### A target minimum optical phonon frequency among crystals of three elements

We search 12 crystals of three elements for one with a minimum optical phonon frequency of 212.4 cm⁻¹, within 7.0 cm⁻¹. One candidate at a time is calculated with revPBE in SIESTA. Below, the candidates are listed together with their mean atomic mass, which is known beforehand.

```
candidate  structure  mean atomic mass (u)
TaNb2C3          R32                  67.1
Ca3SnO         Pm-3m                  51.0
ScInN2         P-4m2                  46.9
TiWO4           Cmmm                  49.3
VMoN2          P-3m1                  43.7
ScInN2          R-3m                  46.9
Ta3AlC         Pm-3m                 116.4
CaPbO2          Pmma                  69.8
CuPdSn8         C222                 112.0
TaNbP2          Imm2                  84.0
Mn3AlC         Pm-3m                  40.8
ZnHgS2          P3m1                  82.5
```

To decide which candidate to try, we use what is known about crystals of three elements. Earlier results show that those with a higher mean atomic mass mostly have a lower minimum optical phonon frequency. The first candidate is CaPbO2. Its minimum optical phonon frequency comes out as 73.3 cm⁻¹. The value is short of the target, so a crystal with a lower mean atomic mass comes next. For Mn3AlC, with 40.8 u, the result is 210.2 cm⁻¹. No further crystals need to be checked, because this result is within the tolerance. This crystal is the one that was looked for.